Finding the thickness of a film with (110) faces at which MgO (rock salt) reaches a target electron affinity

We want an electron affinity of 2.737 eV for MgO (rock salt), within 0.010 eV. The setting to change is the thickness of a film with (110) faces. All runs are PBE calculations in GPAW 26.7.0. The available settings are 6, 7.5, 9 and 10.5 Å. Runs at any other setting are not possible.

The first setting is 10.5 Å. It gives 2.696 eV. The first run already sat at an end of the range and came out too low. So the search can only move in one direction. We try 7.5 Å next. It gives 2.843 eV. The target lies between the results at 7.5 Å and 10.5 Å. So we try 9 Å, which lies between them. It gives 2.743 eV. We have reached the target. The setting is 9 Å, and the value is 2.743 eV.